## Band gap of TiO2 (C2/m) as a function of strain along [010] under uniaxial stress, and where it meets the target

At what strain along [010] under uniaxial stress does the band gap of TiO2 (C2/m) come to 2.61 eV, within 0.01 eV? The runs below, done with PBE in Quantum ESPRESSO 7.5, answer this. I should say that runs are possible at 0, +1.2, +2.4 and +3.6 % and at nothing in between.

I started at 0 %, which gave 2.75 eV. The first run was at one end of the available settings, and its result came out too high. That leaves only the settings on one side, so the next run used +2.4 %, which gives 2.66 eV.

Drawing a straight line through the last two results puts the target at roughly +3.7 %. The closest setting I could use was +3.6 %, and it gave 2.62 eV. This result is close enough to 2.61 eV, so no further runs are needed. The search took three runs in total.